# Finding the share of Sn replaced by Ge at which SiSnC2 (R3m) has a given mean nearest-neighbour distance

Exercise: at which share of Sn replaced by Ge does the mean nearest-neighbour distance of SiSnC2 (R3m) reach 1.9525 Å, within 0.0020 Å? We answer this with calculations using PET-MAD-S 1.6 in UPET. The allowed settings are 0, 25, 50, 75 and 100 %. We cannot run a calculation at any other setting.

We start at 25 %. The result is 1.9390 Å.

The value is below the target. We do not yet know the direction. A second run at 75 % gives 1.9167 Å.

Wrong direction. Next is 0 %, on the other side, which gives 1.9529 Å.

This value is close enough to the target of 1.9525 Å. The search stops here.

The next table sums up every run described above. The order is the order of the runs.

```
share replaced (%)  mean nearest-neighbour distance (Å)
25                                               1.9390
75                                               1.9167
0                                                1.9529
```